### Selecting a crystal by elastic constant C12 from crystals that contain molybdenum

We search 13 crystals that contain molybdenum for an elastic constant C12 of 33.39 GPa, within 5.00 GPa, running PBEsol in the unnamed plane-wave code on a single candidate at each step. The table below collects the volume per atom of the candidates from earlier calculations.

| candidate | volume per atom (Å³) |
|---|---|
| Mo2GeC (P-6m2) | 12.695 |
| VMoN2 (P312) | 9.117 |
| CoMoSi4 (P4/mmm) | 12.459 |
| TaWMoN3 (P3m1) | 10.210 |
| TiNb2Mo3 (P4/mmm) | 15.966 |
| BaMo3Te3 (P6_3/m) | 25.056 |
| TaVMoC2 (R3m) | 11.237 |
| TiMo8 (I4/mmm) | 15.305 |
| TiMoGe (P3m1) | 16.127 |
| TiNbRuMo (F-43m) | 15.233 |
| PtRhMo2 (P4mm) | 14.771 |
| Al3Mo (I4/mmm) | 14.849 |
| ReMoS6 (P4/m) | 20.180 |

Among crystals that contain molybdenum, a larger volume per atom mostly goes with a lower elastic constant C12, according to earlier results. The search uses this to choose among the candidates.

First, we calculate PtRhMo2 and obtain 106.00 GPa. The result lies above the target. We move to a larger volume per atom and take ReMoS6 (20.180 Å³), which yields 61.06 GPa. A linear estimate from the last two results points to a volume per atom near 23.510 Å³. The closest remaining candidate is BaMo3Te3, at 25.056 Å³, and it yields 35.11 GPa. This result meets the target: BaMo3Te3 gives 35.11 GPa, found after three runs.